### Finding the pressure that gives CuAu (P4/mmm) a chosen Young's modulus

The question is which pressure brings the Young's modulus of CuAu (P4/mmm) to 121.4 GPa, within 2.0 GPa. Calculations with PBEsol in VASP 6.6.1 answer it. Runs are possible only at 0, 3, 6, 9 and 12 GPa.

At 0 GPa, the first result is 105.5 GPa.

The first setting lay at the edge of the range. The resulting value was too low. The search could only continue in one direction. It continued with 6 GPa. The value there is 121.6 GPa. This meets the target of 121.4 GPa within the tolerance. The search stops after two runs.